Adjusting biaxial strain in its plane to reach a chosen film height in SnS2 (single layer)

Calculations with PBE in VASP 6.6.1 were used to find the biaxial strain in its plane that brought the film height of SnS2 (single layer) to 2.85 Å, within 0.01 Å. Settings available for the runs: 0, +1, +2 and +4 %. Nothing in between could be run.

Started at 0 %. Result: 2.96 Å.

The result of the first run, made at an end of the range of settings, was too high. That left only the settings on one side. +2 % was tried next and gave 2.91 Å.

The last two results, joined by a straight line, put the target near +4.4 %. The next run was at +4 %, the closest available, and gave 2.85 Å.

This result was close enough to the target of 2.85 Å, within the tolerance, and the search was finished.